### Finding the right biaxial strain in the (001) plane for a chosen band gap in Sr2MgWO6 (I4/m)

The task is to find the biaxial strain in the (001) plane at which Sr2MgWO6 (I4/m) has a band gap of 3.119 eV, within 0.007 eV, using PBE calculations in VASP 6.6.1. The calculations can only be run at a fixed set of settings: -3, -2, -1 and 0 %.

A first calculation is made at 0 %. It returns 2.984 eV. With the first run at a limit of the range and its value too low, the remaining candidates all lie on one side. Trying -1 % next gives 3.026 eV. Going by a straight line through the last two runs, the target should be near -3.2 %. The nearest setting, -3 %, produces 3.120 eV. That meets the target within the tolerance, so no further runs are needed.